A minimum direct gap of 3.0 eV, within 0.1 eV, is the target for a search among 13 crystals that contain phosphorus. Each candidate is calculated in turn with r2SCAN0 in VASP. The crystal structures had been relaxed beforehand with PBE. Known values of mean atomic mass for all candidates are given in the following table.

```
candidate         mean atomic mass (u)
Al3As2P (I-4m2)                   43.6
AlGaIn2P4 (Pmm2)                  56.3
Al2GaP2N (P3m1)                   33.3
Ga4SbAsP2 (Pmm2)                  67.2
Al3SbP2 (Imm2)                    44.1
Ga2SbP (P-4m2)                    73.0
In3SbP2 (Imm2)                    88.0
B3SbP2 (Imm2)                     36.0
AlP (wurtzite)                    29.0
BP (wurtzite)                     20.9
Ga2AsP (P-4m2)                    61.3
GaInP2 (P3m1)                     61.6
GaP (wurtzite)                    50.3
```

A trend is known from earlier results for crystals that contain phosphorus: a higher mean atomic mass mostly goes with a smaller minimum direct gap. It is applied here to guide the choice.

1. The minimum direct gap of AlP, taken first, comes out as 4.1 eV.
2. A higher mean atomic mass is sought because the last value is too high. The candidate GaP (50.3 u) is taken and gives 3.0 eV.

This result is close enough to 3.0 eV, and the crystal is taken as the one sought. In total, two runs were made.